This experiment determines, with PBEsol in Quantum ESPRESSO, the pressure at which TiC (rock salt) has a mean nearest-neighbour distance within 0.001 Å of 2.127 Å. No setting other than 0, 2.5, 5 and 7.5 GPa can be used in the runs.

At 5 GPa the first result is 2.133 Å.

The current result is too high. It is known that pressure usually brings the atoms closer together, so the search moves to 7.5 GPa, where the value is 2.127 Å. That lies within the tolerance, and no further runs are needed.